For Ti2CN (Pmmn), the share of Ti replaced by Pb is sought at which the lattice parameter a comes to 3.02 Å (within 0.01 Å). Calculations with r2SCAN in the unnamed plane-wave code were used for this. Only a fixed set of settings can be used for the runs, namely 0, 6.25, 12.5 and 25 %.

A first calculation was made at 25 %, giving 3.20 Å. The first run was made at an extreme of the available settings, and its result was too high. Only settings on one side therefore remain, so 12.5 % was tried next. This gave 3.09 Å. A linear estimate from the last two runs puts the target at about 4.5 %. The closest setting available, 6.25 %, was used and gives 3.06 Å. Moving in the same direction, a run at 0 % was made, since the last step did not go far enough. It yields 3.02 Å. That lies within the tolerance, and no further runs were needed.